**NbC (rock salt) and the pressure needed for a target density**

This search asks which pressure gives NbC (rock salt) a density of 8.032 g/cm³, to within 0.005 g/cm³. Each step is a PBEsol calculation in Quantum ESPRESSO 7.5. Only the settings 0, 1.5, 3 and 4.5 GPa are available for calculation.

We start at 1.5 GPa and obtain 7.959 g/cm³.

The current value is too low. It is known that pressure raises the density, so the search shifts to 4.5 GPa and finds 8.031 g/cm³.

This one is within the tolerance, and the search finishes.